## Ionisation energy across sheets that contain tellurium: progress toward a match

Our aim was to identify, among 11 sheets that contain tellurium, a crystal with an ionisation energy of 4.301 eV to within 0.030 eV. Each candidate's ionisation energy was calculated in turn with PBEsol+D3(BJ) in GPAW. Before these calculations, the crystal structures had been relaxed with PBE+D3(BJ).

Previous calculations provide the band gap for all candidates, which are summarised in the table that follows.

| candidate | form | band gap (eV) |
|---|---|---|
| BiSb3Te6 | 3 layers | 0.274 |
| Bi2Te3 | single layer | 1.056 |
| Bi2TeSe2 | 3 layers | 0.617 |
| GaTe | 2 layers | 0.801 |
| BiSbTe3 | 3 layers | 0.362 |
| BiSb3Te5Se | 2 layers | 0.383 |
| Bi2Sb2Te3S3 | single layer | 0.750 |
| InCuTe2 | 2 layers | 0.443 |
| Sb2Te3 | 2 layers | 0.414 |
| Bi2Sb4Te6Se3 | single layer | 0.788 |
| InTe | 2 layers | 0.902 |

Within sheets that contain tellurium, earlier results show the band gap and the ionisation energy rising together for the most part, with a larger band gap mostly meaning a higher ionisation energy, and this informed the order of the search.

1. A first calculation, for GaTe, yielded an ionisation energy of 4.672 eV.
2. With the value above the target, we moved to InCuTe2, whose band gap of 0.443 eV is smaller, and found 4.286 eV.

That matches the target of 4.301 eV, and the search was complete.